Question: which of 13 crystals that contain niobium has a Young's modulus of 123.15 GPa, within 10.00 GPa? The Young's modulus is calculated one candidate at a time with PET-OMat-S in UPET 0.3.1. Earlier calculations give the mean nearest-neighbour distance of each candidate:

```
candidate   structure  mean nearest-neighbour distance (Å)
Ta2Nb2CrN5      P-6m2                                2.197
Nb2W2C3        I4/mmm                                2.148
Nb2VRe           P2/m                                2.725
NbVN2        P6_3/mmc                                2.122
NbAlCu2        P4/mmm                                2.592
Nb4C5            I4/m                                2.184
NbCoNiRu         Pmmm                                2.645
Nb6BiSb          Pm-3                                2.727
TiNbV2N4         P3m1                                2.007
ScNbGe2          Amm2                                2.704
CsNaNbSe2        P3m1                                2.891
TaNb2P3            Cm                                2.542
ZrNbH4           R-3m                                1.996
```

Among crystals that contain niobium, a larger mean nearest-neighbour distance has mostly gone with a lower Young's modulus in earlier results. The search uses this to pick candidates.

NbCoNiRu is calculated first and gives 285.70 GPa.

To bring the value down, CsNaNbSe2 is chosen for its larger mean nearest-neighbour distance (2.891 Å). Result: 23.19 GPa.

A linear estimate puts the target at a mean nearest-neighbour distance of about 2.797 Å. Nb6BiSb comes nearest with 2.727 Å and yields 119.36 GPa.

This crystal is the one that was looked for, and the search ends.